Formation energy across crystals that contain cadmium

This entry looks for a formation energy of -0.474 eV/atom, to within 0.050 eV/atom, among 14 crystals that contain cadmium, calculating one candidate at a time with HSE06 in the unnamed plane-wave code. The mean atomic mass of each candidate is already known and is listed below.

```
candidate      structure  mean atomic mass (u)
CdAu2SnTe4         I-42m                141.93
Mg2CdSeS2         Cmc2_1                 50.69
ZnCdHgO3            C2/m                 71.06
HfCdN2              P3m1                 79.73
CdGeAsP       I2_12_12_1                 72.73
CdHg2Se2S         Cmc2_1                117.27
ZnCdSe2               Cm                 83.93
Y3CdN              Pm-3m                 78.63
Mg2Cd2Te3S            Cm                 86.04
Mg4Cd5HgTe10        C222                106.79
MnCd2Re5Ge4         Cmmm                125.11
La2CdSiO6            R-3                 51.43
Mg2ZnCdSe4         I-42m                 67.79
CdSnO3               R3c                 55.82
```

Within crystals that contain cadmium, earlier results mostly pair a higher mean atomic mass with a higher formation energy. The selection follows this.

The search starts with ZnCdSe2, whose formation energy comes out at -0.803 eV/atom.

Since this falls short, a candidate with a higher mean atomic mass is chosen: Mg4Cd5HgTe10 (106.79 u), which returns -0.742 eV/atom.

Too low. Next is CdHg2Se2S, which has a higher mean atomic mass (117.27 u), giving -0.452 eV/atom.

This is the crystal we were looking for, so the search stops here.